We searched 13 crystals that contain tin for a maximum atomic spin moment of 7.06 μB (within 0.20 μB). The maximum atomic spin moment of each candidate was computed in turn with PBE+U in VASP 6.6.1.

For reference, the table below lists the volume per atom of each candidate, taken from earlier calculations.

| candidate | volume per atom (Å³) |
|---|---|
| EuHgSnS4 (Pnn2) | 26.8 |
| LiNi2SnF9 (Cccm) | 11.7 |
| NiSnC2O6 (R-3) | 11.7 |
| Rb2Ni3SnF12 (R-3m) | 16.5 |
| V3Sn2O9 (Cc) | 14.8 |
| Eu4Au7Sn9 (P-4m2) | 26.3 |
| VSnBiO5 (P-1) | 16.6 |
| MnNiSnO4 (Imma) | 12.3 |
| Na4Eu2SnP4 (Cc) | 26.3 |
| Gd2Au2Sn (P4/mbm) | 24.6 |
| Gd3Ru6Sn2B2 (P-62m) | 18.3 |
| Mn6NiSnO12 (Cm) | 10.7 |
| Ni4GeSnO8 (F-43m) | 10.9 |

In earlier results for crystals that contain tin, candidates with a larger volume per atom mostly also had a larger maximum atomic spin moment, so we let the volume per atom steer the search.

1. We begin with NiSnC2O6, whose maximum atomic spin moment comes out at 1.81 μB.
2. This is too low, so we turn to a crystal with a larger volume per atom: Gd2Au2Sn, whose volume per atom is 24.6 Å³. It gives 6.93 μB.

This meets the target of 7.06 μB within the tolerance, so the search ends with this crystal.